We ask which of 11 crystals of two elements has a quasiparticle mass enhancement of 1.247, within 0.080. We compute the quasiparticle mass enhancement for one candidate at a time with PBEsol+DMFT in w2dynamics. The crystal structures were relaxed beforehand with PBEsol. The DMFT results are for the paramagnetic state at 600 K.

Known values of the maximum instantaneous d-shell moment, from earlier calculations, are listed for each candidate in the table.

| candidate | structure | max. instantaneous moment of a d shell (μB) |
|---|---|---|
| MnGa4 | Im-3m | 1.978 |
| Fe3Ge | P6_3/mmc | 2.112 |
| NiCu | P-6m2 | 1.040 |
| RuMo | Pmma | 1.780 |
| Mn8Cr | I4/mmm | 2.227 |
| Co3P4 | Immm | 1.378 |
| Ni3Pt | Cu3Au type | 1.053 |
| Mn3Pt | P6_3/mmc | 2.072 |
| FeSe | NiAs type | 2.230 |
| NbCo2 | cubic Laves | 1.752 |
| Fe3Ni | C2/m | 2.307 |

Earlier results for crystals of two elements show that a larger maximum instantaneous d-shell moment mostly goes with a larger quasiparticle mass enhancement. This trend guides the choice of candidates. We compute Mn8Cr first and obtain 2.090. Since the value is above the target, we try NbCo2, with a smaller maximum instantaneous d-shell moment of 1.752 μB. This gives 1.387. This exceeds the target. The next candidate has a smaller maximum instantaneous d-shell moment. We choose Co3P4, with 1.378 μB, which yields 1.285. This lies within the tolerance, so this crystal is the one looked for.